Among 11 crystals that contain gold, we look for one whose maximum zone-centre phonon frequency without LO shift comes to 163 cm⁻¹, with a tolerance of 10 cm⁻¹. We compute the maximum zone-centre phonon frequency without LO shift candidate by candidate, using PBEsol in Quantum ESPRESSO.

The table below lists the mean nearest-neighbour distance for each candidate, taken from earlier calculations.

```
candidate,structure,mean nearest-neighbour distance (Å)
ZrAlAu,half-Heusler,2.706
AlAuO2,R-3m,1.968
TiInAu,half-Heusler,2.707
HfAlAu,half-Heusler,2.690
Li2GaAu,F-43m,2.656
AlAuSe2,P-3m1,2.650
LiAuSe,P6_3/mmc,2.701
HfInAu,half-Heusler,2.767
TiAlAu,half-Heusler,2.613
YAuPb,half-Heusler,2.915
CuAu,P4/mmm,2.675
```

The choice follows a trend from earlier results. In crystals that contain gold, the maximum zone-centre phonon frequency without LO shift is mostly lower when the mean nearest-neighbour distance is larger.

The first candidate is LiAuSe, and its maximum zone-centre phonon frequency without LO shift is 226 cm⁻¹. Since the last value is too high, the next candidate is HfInAu, with a larger mean nearest-neighbour distance of 2.767 Å. We obtain 163 cm⁻¹. This matches 163 cm⁻¹ within the tolerance, so the search ends here after two runs.